### Finding a crystal with a chosen volume per atom among crystals of space group P4_2/mnm

We search 13 crystals of space group P4_2/mnm for a volume per atom of 7.2 Å³, allowing 0.2 Å³ either way. One candidate at a time, the volume per atom is calculated with PET-OMat-S in UPET 0.3.1. The mean atomic mass of the candidates is already available and is listed here.

| candidate | mean atomic mass (u) |
|---|---|
| BeO | 12.51 |
| Ta2NiO6 | 57.40 |
| CuF2 | 33.85 |
| GaN | 41.87 |
| Ta2PtO6 | 72.55 |
| AlW2 | 131.55 |
| HfO2 | 70.16 |
| Fe2TeO6 | 37.25 |
| ZnBi2O6 | 64.37 |
| Ta2PdO6 | 62.70 |
| Li2CrF6 | 19.98 |
| Rh2WO6 | 53.96 |
| In3Fe | 100.08 |

When choosing among crystals of space group P4_2/mnm, it helps that a higher mean atomic mass has mostly gone with a larger volume per atom in earlier results for such crystals. We let this guide the search. The first candidate is HfO2, and its volume per atom comes out at 12.7 Å³. The value lies above the target, so we turn to BeO, whose mean atomic mass of 12.51 u is lower. It comes out at 7.3 Å³. With that, this crystal meets the target of 7.2 Å³, and no further candidates need checking.